The aim is to find, among 10 crystals that contain tantalum, a crystal whose density is 15.07 g/cm³, to within 0.30 g/cm³. Candidates are calculated one after the other using PET-OMat-S in UPET. The mean atomic mass of each candidate is already known and listed below.

| candidate | structure | mean atomic mass (u) |
|---|---|---|
| TiTaV2Si4 | Pmm2 | 55 |
| TiTaCo2 | P4/mmm | 87 |
| Ta3NbV2N6 | P-6 | 68 |
| Ta4CN2 | I-4m2 | 109 |
| Ta3Nb2C5 | R-3m | 79 |
| RbLiTa2O6 | Fm-3m | 55 |
| TaCoRhRu | Pmmm | 111 |
| Li2TaSbS6 | R3 | 51 |
| Hf2TaC3 | P-3m1 | 96 |
| TiTa2NbB4 | P2/m | 68 |

In earlier results for crystals that contain tantalum, the ones with a higher mean atomic mass mostly had a higher density as well. This serves as a guide for the search.

The search starts with Ta3NbV2N6, which gives 10.43 g/cm³. That is below the target. Next comes Hf2TaC3, with a higher mean atomic mass of 96 u, and it gives 13.19 g/cm³. To bring the value up, a crystal with a higher mean atomic mass is needed. Ta4CN2, with a mean atomic mass of 109 u, gives 14.93 g/cm³. This crystal is within the tolerance, and the search is complete.